The question is at which strain along [0001] under uniaxial stress the mean nearest-neighbour distance of RhPb (P6/mmm) reaches 2.801 Å, within 0.001 Å. Calculations with r2SCAN in VASP answer it. Calculations are available only at 0, +0.5, +1 and +1.5 %, so the answer must be chosen from these settings.

The search begins at +0.5 % with a value of 2.795 Å.

The value so far is too low. Since stretching a crystal usually moves its atoms apart, the next run uses +1 %, which gives 2.801 Å.

With this result inside the tolerance, the search stops.